**Finding the share of Mo replaced by Ru that gives WMo (Amm2) a set volume per atom**

Search over share of Mo replaced by Ru for WMo (Amm2): the volume per atom should come to 14.885 Å³ within 0.050 Å³. Calculations: r2SCAN, VASP 6.6.1. The available settings are 0, 33.3, 66.7 and 100 %, and no runs can be made at other values.

At 66.7 % the calculation gives 15.238 Å³.

This is too high, but one point gives no direction. Trying 33.3 %, which gives 15.569 Å³.

That went the wrong way. Trying 100 % instead gives 14.867 Å³.

This meets the target within the tolerance, and no further runs are needed.